### Searching among crystals of space group P6_3/mmc for a target maximum zone-centre phonon frequency without LO shift

The search covers 13 crystals of space group P6_3/mmc, looking for a maximum zone-centre phonon frequency without LO shift of 212 cm⁻¹ within 20 cm⁻¹. I calculated the maximum zone-centre phonon frequency without LO shift for one candidate at a time, with PET-OMat-S in UPET 0.3.1.

The table below lists the bulk modulus for each candidate, as known from earlier calculations.

```
candidate  bulk modulus (GPa)
MoN                       356
Fe3GeC2                   176
GaInO3                    166
Mg2PtSn                    86
La2Ir2I                    57
Ti2GaFe3                  161
Hf4GaN3                   190
Hf4VN3                    176
ScWC2                     232
RbTaBr3                    16
HfCuSn                    110
Zr2HfN3                   236
RuWN2                     284
```

Among crystals of space group P6_3/mmc, a higher bulk modulus has mostly gone with a higher maximum zone-centre phonon frequency without LO shift in earlier results. I used that to guide the choice.

1. The first candidate is RbTaBr3, and its maximum zone-centre phonon frequency without LO shift comes out at 189 cm⁻¹.
2. Since the value falls short, the next candidate is La2Ir2I, whose bulk modulus of 57 GPa is higher. The result is 207 cm⁻¹.

This is close enough to the target of 212 cm⁻¹, so the search ends here, after two runs.